Target: a mean nearest-neighbour distance of 2.754 Å (tolerance 0.001 Å) for TaMo (Cmmm), to be reached by adjusting the biaxial strain in the (001) plane. Method optB88-vdW, code VASP. No settings other than -0.8, 0, +0.8 and +1.6 % can be run.

Starting at 0 % gives 2.761 Å. Too high. To find the direction, a second run follows at +1.6 %, giving 2.747 Å. From the last two runs, a linear estimate gives roughly +0.80 %. The closest setting that can be used is +0.8 %. It yields 2.754 Å. This matches the target within tolerance. Three runs in total.